**LiGaAg2 (Heusler): reaching a target volume per atom by varying the share of Ga replaced by Zn**

Here I looked for the share of Ga replaced by Zn that gives LiGaAg2 (Heusler) a volume per atom of 15.03 Å³, allowing a deviation of 0.02 Å³. All runs used PBEsol in GPAW. Since the calculations can only be done at 0, 25, 50, 75 and 100 %, the question really comes down to which of these settings gets closest.

The first run, at 50 %, gives 15.07 Å³.

This is above the target. With only one point it is not clear in which direction to move, so I tried 25 % next, which gives 15.12 Å³.

Drawing a straight line through the last two results puts the target at roughly 70 %. The closest setting I could use is 75 %, and it gives 15.02 Å³.

That is within the tolerance, so the search stops here.

Below are all the runs described above, listed in the order I made them.

| share replaced (%) | volume per atom (Å³) |
|---|---|
| 50 | 15.07 |
| 25 | 15.12 |
| 75 | 15.02 |